Steering the Debye temperature of AlN (zinc blende) with the share of N replaced by P

This search looks for the share of N replaced by P that gives AlN (zinc blende) a Debye temperature of 634.0 K, within 10.0 K. Each run is a calculation with PBEsol in VASP. Runs were possible at a fixed set of values, namely 0, 25, 50, 75 and 100 %.

We start at 25 %. The result is 747.0 K. The result lies above the target. A second run, at 50 %, is needed to find the direction. It yields 627.1 K. The value falls within the tolerance. With two runs, the search is complete.